The question here is which thickness of a hydrogen-capped film with (11-20) faces sets the ionisation energy of Si3Ge (R3m) to 4.733 eV, within 0.020 eV, and we answer it with PBEsol calculations in SIESTA 5.4.2. Only the settings 3.9, 5.8, 7.8 and 9.7 Å are open to calculation.

A first calculation at 9.7 Å gives 4.538 eV. A first result below the target at the outermost setting leaves only one direction open. The search therefore turns to 7.8 Å and finds 4.599 eV. Continuing in the same direction, we calculate at 5.8 Å and get 4.721 eV. This is close enough to the target of 4.733 eV, which ends the search after three runs.